We have 12 crystals of four elements and want one with an effective hole mass of 0.656 mₑ, within 0.060 mₑ. The effective hole mass is calculated for one candidate at a time, with PBEsol using GPAW.

For each candidate, the band gap is known from earlier calculations:

```
candidate            band gap (eV)
RbSr2AsI2 (P-6m2)             0.81
HfSi2GeO8 (P3m1)              4.11
Mg2AlCuSe4 (I-42m)            1.37
BeCd2TeSe2 (P3m1)             0.95
Cs2AgSbBr6 (Fm-3m)            0.63
Cs3Sn2PbBr9 (P-3m1)           0.54
Mg3Hg3Se4S2 (Cm)              0.47
ZnCd2HgS4 (Amm2)              0.64
Nb2SnPb3O9 (P-3m1)            1.24
AgBi2S3Br (P2_1/m)            0.58
Na2LiY3S6 (C2/m)              2.08
Cs2Ge2Br3Cl3 (P4mm)           0.46
```

In earlier results for crystals of four elements, the band gap and the effective hole mass have mostly risen together, so that a larger band gap usually means a larger effective hole mass. We follow this pattern when choosing the next candidate.

For the first candidate, Cs2Ge2Br3Cl3, the effective hole mass is 0.058 mₑ.

As the value falls short of the target, a crystal with a larger band gap is chosen next. This is Mg2AlCuSe4, at 1.37 eV, and the result is 0.601 mₑ.

This crystal therefore meets the target, and the search stops after two runs.